YScAlN3 (P2/c): setting the density by changing the pressure

At which pressure does the density of YScAlN3 (P2/c) reach 4.958 g/cm³, within 0.020 g/cm³? Calculations with PET-MAD-S 1.6+D3(BJ) in UPET answer this. Only the values 0, 5, 10 and 15 GPa can be sampled in the calculations.

The first run, at 10 GPa, gives 5.207 g/cm³.

The value is too high at this point. We moved to 0 GPa, since pressure raises the density. The new value is 4.960 g/cm³.

The result is within the tolerance, so the search stops. In total we made two runs.